H5C5N3O (P-1): vary pressure until the minimum optical phonon frequency is 59.77 cm⁻¹ (tolerance 1.00 cm⁻¹). Calculated with rVV10 using the unnamed code. Runs are available only at 0, 2, 4, 6 and 8 GPa.

First run at 0 GPa gives 57.77 cm⁻¹.

Result of the first run is below the target. That run already sat at the limit of the range, so the search can only move one way. 4 GPa gives 67.08 cm⁻¹.

Target lies between the results at 0 GPa and 4 GPa. Next run at 2 GPa: 63.43 cm⁻¹.

Search ends without a match. The target, 59.77 cm⁻¹, falls between the results for the adjacent settings 0 GPa and 2 GPa, and both miss the tolerance. 0 GPa comes closest with 57.77 cm⁻¹. A straight line between them crosses the target near 0.7 GPa.

The runs so far are listed below in chronological order.

| pressure (GPa) | min. optical phonon at Γ (cm⁻¹) |
|---|---|
| 0 | 57.77 |
| 4 | 67.08 |
| 2 | 63.43 |